# Crystals of the CdI2 type with a given mean nearest-neighbour distance

For 11 crystals of the CdI2 type, the question is which one has a mean nearest-neighbour distance of 2.55 Å within 0.02 Å. Runs use PBEsol with the unnamed plane-wave code, one crystal at a time. Each candidate with its known mean atomic mass:

| candidate | mean atomic mass (u) |
|---|---|
| Na2F | 21.66 |
| NbRe2 | 155.11 |
| Ti2N | 36.58 |
| Cu2Au | 108.02 |
| TaRe2 | 184.46 |
| Cu2Rh | 76.67 |
| In2Cu | 97.73 |
| In2Au | 142.20 |
| PtTe2 | 150.09 |
| NbW2 | 153.53 |
| In2Ag | 112.50 |

Within crystals of the CdI2 type, earlier data link a higher mean atomic mass with a larger mean nearest-neighbour distance in most cases. This guides the choice, and the rule is not applied beyond crystals of the CdI2 type. The first candidate is PtTe2, with a mean nearest-neighbour distance of 2.70 Å. Too high: the search moves to a lower mean atomic mass, choosing In2Ag (112.50 u). The result is 2.87 Å. The result for In2Ag moved away from the target, against the rule of thumb, so the mean atomic mass is not all that counts. The search continues. The next candidate, Ti2N, has a lower mean atomic mass of 36.58 u and gives 2.07 Å. Drawing a straight line through the last two results gives a mean atomic mass near 82.13 u. Cu2Rh, with 76.67 u, is the closest left and gives 2.53 Å. The search stops here, since this crystal meets the target. Total: four runs.